## Matching a wanted mean nearest-neighbour distance within crystals of space group P4/mmm

Which of 11 crystals of space group P4/mmm has a mean nearest-neighbour distance of 2.231 Å, within 0.020 Å? The mean nearest-neighbour distance is calculated with SevenNet-l3i5 in SevenNet 0.13.0, one candidate at a time.

For all candidates, the mean atomic mass is known in advance. It is given below.

| candidate | mean atomic mass (u) |
|---|---|
| Co7W | 74.55 |
| CsKSn2Br6 | 88.89 |
| KCoF3 | 31.01 |
| LaNbPb2O6 | 74.22 |
| Sr3Ti2PbO9 | 47.32 |
| TiNbCN | 41.70 |
| Zn2SeS | 60.45 |
| Sr3Zr2PbO9 | 53.10 |
| DyBi2ClO4 | 84.99 |
| HfNbCN | 74.35 |
| ZrNbCN | 52.54 |

In earlier results for crystals of space group P4/mmm, the mean atomic mass and the mean nearest-neighbour distance mostly rise together. A higher mean atomic mass thus points to a larger mean nearest-neighbour distance. This guides the choice.

The first candidate is HfNbCN. Its mean nearest-neighbour distance comes out at 2.256 Å. Too high. The next candidate should have a lower mean atomic mass. Zn2SeS, at 60.45 u, gives 2.619 Å. For Zn2SeS, the value moved away from the target, contrary to the rule of thumb. The mean atomic mass alone does not decide the result. We continue. Since the result is too high, KCoF3 comes next. Its mean atomic mass of 31.01 u is lower. The calculation gives 2.217 Å. This is the crystal that was looked for. The search took three runs.